### Finding the strain along [100] under uniaxial stress at which SiGeO4 (P2_1) reaches a target transverse strain

The transverse strain of SiGeO4 (P2_1) should come to 0.14 %, within 0.01 %. Calculations in SevenNet with SevenNet-l3i5 show at which strain along [100] under uniaxial stress this happens. Runs are possible only at -3, -1.5, +1.5 and +3 %.

The first try uses +1.5 % and yields -0.05 %.
Because a crystal that is stretched in one direction usually shrinks across it, a value that is too low calls for a step toward -3 %. That run yields 0.14 %.
The value falls within the tolerance. No further run is needed.